The target here is an in-plane stress of 6.8 GPa for TiMoN2 (P6_3/mmc), accepted within 1.0 GPa. Runs at different values of the biaxial strain in the (0001) plane are calculated with LDA in Quantum ESPRESSO until one meets it. The set of settings for which runs can be carried out is fixed to -2, -1, +1 and +2 %.

At -1 %, the first calculation gives -7.8 GPa. A result that is too low can be corrected with a known relation, namely that more stretching needs more tensile stress. Following it, the search continues at +2 %, which gives 13.2 GPa. A straight line through the last two runs reaches the target at about +1.1 %. The nearest available setting is +1 %, which gives 6.9 GPa. The search is complete after three runs, because this value is within the tolerance.